### Looking through crystals of space group I-42m for a set effective electron mass

Here are 13 crystals of space group I-42m. We want one whose effective electron mass comes to 0.76 mₑ, within 0.06 mₑ. Candidates are calculated one after another with PBE in GPAW.

The following table shows the band gap of each candidate. These values come from earlier calculations.

```json
[
  {"candidate": "Li3PS4", "band gap (eV)": 2.77},
  {"candidate": "Cu2HgI4", "band gap (eV)": 0.61},
  {"candidate": "Na3NbO8", "band gap (eV)": 2.81},
  {"candidate": "Al2GaInSb4", "band gap (eV)": 0.43},
  {"candidate": "NaMn2InS4", "band gap (eV)": 1.56},
  {"candidate": "LaLuAl2O6", "band gap (eV)": 3.87},
  {"candidate": "LaAl2BiO6", "band gap (eV)": 2.53},
  {"candidate": "NaLaHf2O6", "band gap (eV)": 3.93},
  {"candidate": "Mn2InCuTe4", "band gap (eV)": 0.79},
  {"candidate": "LiMn2InTe4", "band gap (eV)": 1.12},
  {"candidate": "CaIn2Se4", "band gap (eV)": 1.05},
  {"candidate": "Mg2Sc2GaInC4", "band gap (eV)": 0.34},
  {"candidate": "Ag3PS4", "band gap (eV)": 0.88}
]
```

The choice of candidates draws on a trend seen in crystals of space group I-42m. There, a larger band gap mostly goes with a larger effective electron mass.

Starting with Ag3PS4, we get 0.19 mₑ.

That is too low, so the next candidate should have a larger band gap. The choice is NaMn2InS4, whose band gap is 1.56 eV. It gives 1.75 mₑ.

The last two results define a straight line. It reaches the target at a band gap of roughly 1.13 eV. LiMn2InTe4, at 1.12 eV, is the nearest candidate left, and it gives 0.80 mₑ.

This crystal is the one the search was looking for.